Among 12 crystals that contain oxygen, one is sought whose minimum direct gap equals 2.576 eV, to within 0.200 eV. Candidates are calculated one after another with WC, using GPAW. Prior to these calculations, the structures were relaxed with HSE06.

The following table lists the candidates together with their mean atomic mass, which is already known.

| candidate | structure | mean atomic mass (u) |
|---|---|---|
| ZnSnO3 | R3c | 46.4 |
| CaPb2O5 | C2/c | 66.8 |
| LuSiO | R-3m | 73.0 |
| Zr3TiO8 | I-42m | 37.5 |
| SiGeO4 | I-4 | 27.5 |
| Zr2HfTiO8 | Cmm2 | 44.7 |
| BiFeO3 | R3c | 62.6 |
| SiGeO4 | P2_1 | 27.5 |
| KNbO3 | P4mm | 36.0 |
| SrCu2O2 | I4_1/amd | 49.3 |
| HfO2 | P4_2/nmc | 70.2 |
| In2Ge2O7 | C2/m | 44.3 |

Earlier results for crystals that contain oxygen show that those with a higher mean atomic mass mostly have a smaller minimum direct gap, and this tendency guides the choice of candidates.

The first candidate is ZnSnO3, and its minimum direct gap comes out at 1.345 eV. As the result is too low, KNbO3 is chosen next, its mean atomic mass of 36.0 u being lower. It produces 2.477 eV. This crystal thus satisfies the condition of the search, which ends here.